The task is to find the biaxial strain in the (010) plane at which the in-plane stress of AgBi2 (Cmcm) reaches 0.99 GPa, within 0.20 GPa. We answer this with PBEsol calculations in the unnamed plane-wave code. Runs are limited to -2.4, -1.2, +1.2 and +2.4 %, and no other setting can be chosen.

The first run, at -2.4 %, gives -1.34 GPa.

The current value is too low. Since more stretching needs more tensile stress, the next setting has to lie on the side that corrects this, which is -1.2 %. It gives -0.88 GPa.

A straight line through the last two runs reaches the target at about +3.7 %. The nearest setting available is +2.4 %, which gives 1.81 GPa.

From a straight line through the last two points, the target should lie near +1.3 %. The nearest setting we can use is +1.2 %, and it gives 0.88 GPa.

The result is within the tolerance, which ends the search.

The table below lists every run described above, in the order in which it was made.

```
strain (%),in-plane stress (GPa)
-2.4,-1.34
-1.2,-0.88
2.4,1.81
1.2,0.88
```